Question: at which share of In replaced by Al does the lattice parameter a of InN (zinc blende) reach 4.3842 Å, within 0.0300 Å? Calculations with PBE+D2 in Quantum ESPRESSO are used to answer it. Runs are available only at 0, 25, 50, 75 and 100 %.

A first calculation at 75 % returns 4.5450 Å. Too high. With only one point the direction is unclear, so 50 % was tried next, giving 4.7001 Å. The last step went the wrong way, so 100 %, on the other side, is next. It gives 4.3838 Å. That is within tolerance of the target, so the search stops here. Between the runs, interpolation puts exactly 4.3842 Å at about 99.9 %.